## Finding the share of S replaced by Se at which HgS (zinc blende) reaches a target band gap

This search varies the share of S replaced by Se for HgS (zinc blende) until its band gap comes within 0.02 eV of 0.48 eV. Each run uses mBJ in VASP. These calculations use structures relaxed earlier with PBEsol. Runs are possible only at 0, 25, 50 and 75 %.

At 0 %, the first result is 0.67 eV. The first run sits at an end of the available range, and its value is too high. This leaves settings on one side only. The next run uses 50 % and gives 0.31 eV. A straight line through the last two results puts the target at roughly 26 %. At 25 %, the nearest setting available, the value is 0.49 eV. The result is close enough to the target of 0.48 eV. The search stops here.